Among 10 crystals of space group Cm, the search looks for a volume per atom of 11.9 Å³, within 0.7 Å³. Each candidate receives its own calculation with PBE+D3 in CP2K. For every candidate, the mean atomic mass is already known and appears in the table.

```json
[
  {"candidate": "MgZn5O6", "mean atomic mass (u)": 37.3},
  {"candidate": "AlGa2InO6", "mean atomic mass (u)": 37.7},
  {"candidate": "AlGa2InS6", "mean atomic mass (u)": 47.4},
  {"candidate": "MgZnTe2", "mean atomic mass (u)": 86.2},
  {"candidate": "Al2GaBAs4", "mean atomic mass (u)": 54.3},
  {"candidate": "Al2InAsP2", "mean atomic mass (u)": 50.9},
  {"candidate": "AlGa3AsP3", "mean atomic mass (u)": 50.5},
  {"candidate": "Ga6Sb5P", "mean atomic mass (u)": 88.2},
  {"candidate": "AlGa2InSe6", "mean atomic mass (u)": 75.5},
  {"candidate": "Zn2Cd2Te3S", "mean atomic mass (u)": 96.3}
]
```

For crystals of space group Cm, earlier results link a higher mean atomic mass to a larger volume per atom in most cases. The choice of the next candidate follows this trend. Starting with Ga6Sb5P, the search obtains 28.1 Å³. Too high. A candidate with a lower mean atomic mass follows, namely MgZn5O6 at 37.3 u, and yields 12.3 Å³. This crystal is the one the search looks for, so the search stops here.